The task is to find, among 13 crystals with the cubic perovskite structure, a crystal whose minimum direct gap is 2.731 eV to within 0.080 eV. Each candidate is calculated in turn with WC, using FLEUR MaX-R8.1. Before these calculations, all structures were relaxed with a different method, PBEsol. The following table shows the known mean atomic mass of all candidates.

```json
[
  {"candidate": "CaTiO3", "mean atomic mass (u)": 27.2},
  {"candidate": "LaAlO3", "mean atomic mass (u)": 42.8},
  {"candidate": "CsPbBr3", "mean atomic mass (u)": 116.0},
  {"candidate": "HfGeO3", "mean atomic mass (u)": 59.8},
  {"candidate": "KCdCl3", "mean atomic mass (u)": 51.6},
  {"candidate": "LiCdCl3", "mean atomic mass (u)": 45.1},
  {"candidate": "CsPbI3", "mean atomic mass (u)": 144.2},
  {"candidate": "TlSnF3", "mean atomic mass (u)": 76.0},
  {"candidate": "SrSnO3", "mean atomic mass (u)": 50.9},
  {"candidate": "CaSnO3", "mean atomic mass (u)": 41.4},
  {"candidate": "CsCdCl3", "mean atomic mass (u)": 70.3},
  {"candidate": "NaCdCl3", "mean atomic mass (u)": 48.4},
  {"candidate": "CsMgF3", "mean atomic mass (u)": 42.8}
]
```

Earlier results for crystals with the cubic perovskite structure show that those with a higher mean atomic mass mostly have a smaller minimum direct gap, and we use this to guide the choice of candidates.

The first candidate is CsMgF3, and the calculation gives 6.895 eV.

Since we are above the target, the next candidate should have a higher mean atomic mass. We choose CsPbI3, whose mean atomic mass is 144.2 u, and get 1.201 eV.

A straight line through the last two results puts the target at a mean atomic mass of about 117.0 u. Nearest remaining: CsPbBr3 (116.0 u), which gives 1.446 eV.

The result lies below the target. Following the rule of thumb, we pick a crystal whose mean atomic mass is lower, namely TlSnF3 (76.0 u), and obtain 1.542 eV.

Since we are below the target, the next candidate should have a lower mean atomic mass. We choose NaCdCl3, whose mean atomic mass is 48.4 u, and get 2.617 eV.

A straight line through the last two results puts the target at a mean atomic mass of about 45.5 u. Of the candidates left, LiCdCl3 is closest, at 45.1 u. It gives 2.680 eV.

The search among the crystals is complete, since this one meets the target of 2.731 eV.